It was to be found at which biaxial strain in its plane the minimum direct gap of Sb2S3 (single layer) comes to 1.43 eV, within 0.01 eV. For this, calculations were run with PBE in VASP. Calculations are restricted to the settings 0, +0.8, +1.6 and +2.4 %, and no others can be run.

The search was started at +1.6 %, where 1.37 eV was obtained.

Too low a value was obtained, and one run does not show which way to go. A second run at +0.8 % gave 1.44 eV.

This lies within the tolerance, and the search was stopped after two runs.

From interpolation between the runs, about +0.914 % would be needed for exactly 1.43 eV.